# Screening crystals of two elements by mean nearest-neighbour distance

We searched 12 crystals of two elements for one with a mean nearest-neighbour distance of 3.864 Å, within 0.040 Å, computing the mean nearest-neighbour distance of each candidate in turn with PET-OMAD-S in UPET. For each candidate the mean atomic mass was known beforehand, as the table shows.

| candidate | structure | mean atomic mass (u) |
|---|---|---|
| CuAu3 | Cu3Au type | 164 |
| Ni3Se4 | C2/m | 70 |
| RuSi | P2_13 | 65 |
| LiB | P6_3/mmc | 9 |
| SrMg2 | cubic Laves | 45 |
| Si3Sn | R3m | 51 |
| SiGe7 | Cm | 67 |
| Be3Sn | P-6m2 | 36 |
| Rb3Bi | Fm-3m | 116 |
| TiCu | P3m1 | 56 |
| Rb2Se | antifluorite | 83 |
| ZnHg | WC type | 133 |

Earlier results for crystals of two elements show that those with a higher mean atomic mass mostly have a larger mean nearest-neighbour distance, which guides the choice among these candidates.

1. For SrMg2, the first candidate, the mean nearest-neighbour distance is 3.372 Å.
2. The result is under the target, so the next choice was Rb2Se, with its higher mean atomic mass of 83 u. It gives 3.443 Å.
3. As this falls short of the target, we moved to Rb3Bi, a crystal with a higher mean atomic mass (116 u), which gives 3.860 Å.

That is close enough to the target, 3.864 Å, and the search ends with this crystal after three runs.